We sought the pressure at which the volume per atom of Ni3Sn2S2 (R-3m) reaches 15.254 Å³ to within 0.060 Å³, using MACE-MPA-0 calculations in MACE. Runs are available at 0, 2.5, 5 and 7.5 GPa and at no other settings.

The search started at 0 GPa, where the value obtained was 16.432 Å³. The current result was too high, and given that pressure lowers the volume per atom, the appropriate next setting was 2.5 GPa. This run returned 15.964 Å³. The value moved towards the target without reaching it. A further calculation at 5 GPa returned 15.574 Å³. From a linear estimate through the last two runs, the target should be reached at roughly 7.1 GPa. At 7.5 GPa, the closest accessible setting, the value was 15.241 Å³. The result is within the tolerance, and no further runs were needed. In total the search took four runs.